The task is to find the biaxial strain in the (100) plane at which HfWO5 (Pm) has a band gap of 0.7 eV, within 0.1 eV. The runs use PBEsol in GPAW. Results can be obtained for -3, -1.5, 0 and +3 %, and for no other settings.

Run one is made at 0 % and gives 0.3 eV.

One run cannot tell which way raises the value, so the next is at +3 %. It gives 0.0 eV.

Next comes −3 %, the available setting nearest to −4.0 %, where a straight line through the last two runs reaches the target. It gives 1.3 eV.

The runs at −3 % and 0 % bracket the target. A run at −1.5 %, between them, gives 0.7 eV.

Since this lies within the tolerance of the target value, no further runs are needed.